Finding a target transverse speed of sound among crystals of two elements

Sought here is a crystal among 13 crystals of two elements with a transverse speed of sound of 2.037 km/s, within 0.100 km/s. Values come from PET-OMAD-S in UPET 0.3.1, one candidate at a time. The mean nearest-neighbour distance of each candidate is known from earlier calculations, as listed below.

| candidate | structure | mean nearest-neighbour distance (Å) |
|---|---|---|
| ZnIn | C2/m | 2.85 |
| Mn2B | I4/mcm | 2.10 |
| SiC | NiAs type | 2.03 |
| WN | WC type | 2.19 |
| Si7C3 | R3m | 1.98 |
| Li3Sb | Fm-3m | 2.81 |
| CdPt | WC type | 2.82 |
| AlAs | NiAs type | 2.62 |
| Al3Ni5 | Cmmm | 2.43 |
| AgW3 | P2/m | 2.65 |
| CuAu | P4/mmm | 2.68 |
| KNa2 | P6_3/mmc | 3.86 |
| Cu2Pt | cubic Laves | 2.50 |

Among crystals of two elements, earlier results show that a larger mean nearest-neighbour distance mostly goes with a lower transverse speed of sound, and the choice follows this.

With Al3Ni5 as the starting point, the result is 3.596 km/s. Too high. Turning to a larger mean nearest-neighbour distance, the next candidate is ZnIn (2.85 Å), which gives 1.385 km/s. Linear estimate: a mean nearest-neighbour distance near 2.73 Å. The closest remaining candidate is CuAu at 2.68 Å, which yields 1.633 km/s. From the last two results, a straight line points to a mean nearest-neighbour distance near 2.40 Å. Running Cu2Pt, at 2.50 Å, gives 2.095 km/s. With a result matching 2.037 km/s, this crystal is the one looked for. It took four runs.